The task is to find the biaxial strain in the (010) plane that brings the minimum direct gap of Al3GaCd2S8 (C2) to 2.518 eV within 0.020 eV. To this end, calculations were performed with revPBE in SIESTA 5.4.2. All calculations start from structures that had previously been relaxed with r2SCAN. Only the settings 0, +1.5, +3 and +4.5 % are open to calculation in the present work.

The initial run was made at 0 % and produced 2.788 eV. The first run used the setting at one end of the range, and its value came out too high. That leaves only the settings on one side, so +1.5 % is tried next. It gives 2.653 eV.

On a straight-line estimate through the last two results, the target lies at about +3.0 %. The next run was therefore made at +3 %, the nearest possible setting, and gave 2.505 eV. This lies within the tolerance of the target, and the search is concluded after three runs.